Using PBEsol in VASP 6.6.1, I searched 13 films that contain calcium for a density of states near the Fermi level of 0.322 states/eV per atom, within 0.020 states/eV per atom, one calculation at a time.

The table below lists the mean nearest-neighbour distance for every candidate, taken from earlier calculations.

| candidate | crystal structure | film | mean nearest-neighbour distance (Å) |
|---|---|---|---|
| CaSb2(010) | Cmcm | 10.7 Å | 3.036 |
| CaMg2(10-10) | P6_3/mmc | 16.1 Å | 3.213 |
| Ca2N(11-20) | R-3m | 3.6 Å | 2.182 |
| SrCaMg4(10-10) | P6_3mc | 5.5 Å | 3.215 |
| CaSi2(11-20) | R-3m | 5.8 Å | 2.549 |
| CaAl2Si2(11-20) | P-3m1 | 6.2 Å | 2.577 |
| CaNi2P2(100) | I4/mmm | 7.7 Å | 2.329 |
| CaNi2Si2(100) | I4/mmm | 7.9 Å | 2.377 |
| CaGaN(100) | P4/nmm | 7.1 Å | 1.991 |
| CaSn(010) | Cmcm | 22.9 Å | 3.075 |
| Sr3CaZn2P3Br3(110) | – | 9 Å, Zn at the surface | 2.925 |
| CaBi2(110) | Cmcm | 9.1 Å | 3.150 |
| SrCaN(110) | P2/m | 6.3 Å | 2.349 |

Earlier results for films that contain calcium show that those with a larger mean nearest-neighbour distance mostly have a higher density of states near the Fermi level, and I used this to guide my choice.

The search opens with CaNi2P2(100), whose density of states near the Fermi level turns out to be 0.498 states/eV per atom.

The value is too high, so the next candidate has a smaller mean nearest-neighbour distance: CaGaN(100), at 1.991 Å, giving 0.321 states/eV per atom.

So this is the crystal the search was meant to find.